Screening single layers for a target band gap

Among 11 single layers, one with a band gap within 0.100 eV of 0.816 eV is sought. Calculations are performed with SCAN in VASP for a single candidate at a time. The table below lists the mean nearest-neighbour distance of the candidates, taken from earlier calculations.

\begin{tabular}{lr}
\hline
candidate & mean nearest-neighbour distance (Å) \\
\hline
GaS & 2.3313 \\
BiAsTeSe2 & 2.7996 \\
CaO & 2.3381 \\
GaBiTeSe2 & 2.7590 \\
AlBN2 & 1.5296 \\
MgGe2SnO4 & 2.0191 \\
PtTe2 & 2.6612 \\
BN & 1.4423 \\
BiSbTeSe2 & 2.9063 \\
ZrHfS4 & 2.5383 \\
BiSbTe2S & 2.9497 \\
\hline
\end{tabular}

For single layers, earlier results indicate that the band gap is mostly smaller where the mean nearest-neighbour distance is larger. This trend is used to choose the next candidate.

Starting with CaO, one obtains a band gap of 2.902 eV.

Since the result is too high, the search moves to a larger mean nearest-neighbour distance. The candidate BiSbTeSe2, whose mean nearest-neighbour distance is 2.9063 Å, gives 0.981 eV.

As the result exceeds the target, the next candidate should have a larger mean nearest-neighbour distance. BiSbTe2S, at 2.9497 Å, is chosen and yields 0.915 eV.

This result matches the target within the tolerance, so the crystal is the one being looked for. The search required three runs.